Finding a crystal with a given band gap among crystals with the zinc-blende structure

RPBE+D3 calculations in GPAW are run on 11 crystals with the zinc-blende structure, one at a time, until one shows a band gap of 1.51 eV within 0.07 eV.

Each candidate's volume per atom is already available from earlier calculations, as shown here.

\begin{tabular}{lr}
\hline
candidate & volume per atom (Å³) \\
\hline
CdTe & 35.338 \\
GaSe & 29.299 \\
GaP & 21.060 \\
InSb & 35.602 \\
CdS & 25.399 \\
BP & 11.722 \\
AlP & 20.654 \\
AlAs & 23.225 \\
GaN & 12.097 \\
InP & 26.101 \\
SiC & 10.508 \\
\hline
\end{tabular}

In earlier results on crystals with the zinc-blende structure, the band gap was mostly smaller for those with a larger volume per atom. This trend guides the choice.

1. The first calculation, for InP, gives a band gap of 0.64 eV.
2. This is too low, so the next candidate has a smaller volume per atom: GaN, at 12.097 Å³. It gives 1.50 eV.

This is the crystal the search was looking for. It took two runs.